Goal: the biaxial strain in its plane at which the electron affinity of WMoSe4 (single layer) reaches 4.06 eV, within 0.02 eV. Calculations use PBEsol in ABINIT 10.8.3. The available settings are 0, +1, +2 and +3 %. No others can be run.

Starting point: 0 %. Result: 3.68 eV. An extreme setting was used for the first run. The value it gave was too low. The search can only move one way from there. +1 % came next. It gave 3.79 eV.

A straight line through the last two runs reaches the target at about +3.5 %. The nearest available setting is +3 %. It gives 4.07 eV. The value is within the tolerance. The target was 4.06 eV. Runs made: three runs.